Problem: at which biaxial strain in the (010) plane does the mean nearest-neighbour distance of Al2GaInSbAsP2 (Cm) reach 2.4442 Å, to within 0.0020 Å? We answer this with r2SCAN calculations in VASP 6.6.1. Keep in mind that calculations are available only at -3, -2, -1 and 0 %, so the answer has to be one of these settings.

The first run, at 0 %, gives 2.4675 Å.

So far the result is too high. Recall that stretching a crystal usually moves its atoms apart. Following that, we try -1 % next and obtain 2.4568 Å.

The linear estimate through the last two runs is about -2.2 %. At -2 %, the nearest setting available, the result is 2.4451 Å.

This meets the target of 2.4442 Å within the tolerance, so no further runs are needed.

The following table gathers every run from the steps above, in the order they were made.

```
strain (%)  mean nearest-neighbour distance (Å)
0                                        2.4675
-1                                       2.4568
-2                                       2.4451
```